Using CP2K 2026.2 with LDA, we search for the strain along [100] under uniaxial stress at which SiGe (Ama2) reaches a volume per atom of 20.501 Å³, within 0.020 Å³. Calculations are available only at the following settings: -1.6, -0.8, 0, +0.8 and +1.6 %.

A first run at +1.6 % yields 20.804 Å³.

The value so far is too high. Since stretching a crystal usually gives it more volume, the next setting should lie on the side this indicates, so we try +0.8 %. It gives 20.706 Å³.

If we draw a straight line through the last two results, it meets the target near -0.87 %. We run at -0.8 %, the closest setting available, and obtain 20.506 Å³.

The search therefore ends after three runs, since the result is within the tolerance.